**A target formation energy among crystals that contain calcium**

This section seeks, among 11 crystals that contain calcium, one whose formation energy is -3.2691 eV/atom within 0.1000 eV/atom. Each candidate is calculated in turn with SevenNet-0 in SevenNet 0.13.0. The table below lists the volume per atom of each candidate, taken from earlier calculations.

\begin{tabular}{lrr}
\hline
candidate & structure & volume per atom (Å³) \\
\hline
SrCaHf2O6 & P4/mmm & 14.02 \\
CaMgO2 & Imma & 11.98 \\
Ca2Br2O & Cmmm & 23.58 \\
Ca2ZrHfO6 & I4/m & 13.39 \\
Ca3GeN & Pm-3m & 22.57 \\
CaZn2Sb2 & P-3m1 & 26.33 \\
Ca6TiO8 & Fm-3m & 14.32 \\
Ca2CrHgS4 & P4/mmm & 26.13 \\
Ba2Na4SrCaBi4 & C2/m & 34.32 \\
Ba2CaHf3O9 & P-3m1 & 14.50 \\
CaBe2Ge2 & P4/nmm & 16.13 \\
\hline
\end{tabular}

The choice of the next candidate draws on earlier results for crystals that contain calcium: there, a larger volume per atom mostly accompanies a higher formation energy.

1. With Ca6TiO8 as the first candidate, the result is -3.0390 eV/atom.
2. With the value too high, SrCaHf2O6 follows, having a smaller volume per atom of 14.02 Å³. It gives -3.3413 eV/atom.

SrCaHf2O6 meets the target with -3.3413 eV/atom, after two runs.